Suppose we want the mean nearest-neighbour distance of SiSn (Imm2) to be 2.5996 Å, within 0.0020 Å. At which biaxial strain in the (001) plane does this happen? We find out through calculations with PW91, run in SIESTA. Only -1.2, 0, +1.2 and +2.4 % are available as settings for the runs, and any answer must be chosen from among them.

The first run is made at 0 % and gives a value of 2.5856 Å. With a value that is too low, we can use what physics tells us to pick the next setting. In this case stretching a crystal usually moves its atoms apart, which points toward +2.4 %, and that setting gives 2.6133 Å. A straight line through the last two runs reaches the target at about +1.2 %. The nearest setting available is +1.2 %, and it gives 2.5995 Å. The result lies within the tolerance, which means the search is finished. Reaching 2.5996 Å took three runs.